Calculations with PBE+D3 in VASP are made for one candidate after another, to find which of 9 crystals of three elements has a minimum optical phonon frequency of 283 cm⁻¹ within 5 cm⁻¹.

The mean nearest-neighbour distance of every candidate is known from previous calculations and is tabulated as follows.

```
candidate         structure  mean nearest-neighbour distance (Å)
BaSnO3     cubic perovskite                                2.251
Hg2TeS                P-4m2                                2.653
B2PN                     Cm                                1.615
Zn2AgAu             Heusler                                2.734
LiSbSe2                R-3m                                2.813
MgGeN2                 P3m1                                1.883
Mg3ZnSe4               Cmmm                                2.693
LiSbS2                 R-3m                                2.698
Zn2PCl                 P3m1                                2.342
```

Within crystals of three elements, earlier data show that crystals with a larger mean nearest-neighbour distance mostly have a lower minimum optical phonon frequency. This is used to direct the search. First, MgGeN2 is calculated, giving 153 cm⁻¹. This is too low, so a crystal with a smaller mean nearest-neighbour distance is taken next: B2PN, whose mean nearest-neighbour distance is 1.615 Å. It gives 281 cm⁻¹. This matches the target of 283 cm⁻¹ within the tolerance, so the search is complete.